We want a maximum zone-centre phonon frequency without LO shift of 637.50 cm⁻¹ for ScAlInN3 (P3m1), within 0.90 cm⁻¹. The setting to change is the strain along [0001] under uniaxial stress. All runs are PET-OMat-S calculations in UPET. The available settings are 0, +1, +2 and +3 %. Runs at any other setting are not possible.

Our first calculation is at 0 %. It yields 643.05 cm⁻¹.

We started at an extreme setting. The value there is too high. This leaves settings on one side only. Next comes +1 %, with a result of 637.96 cm⁻¹.

This is close enough to 637.50 cm⁻¹. The search ends after two runs.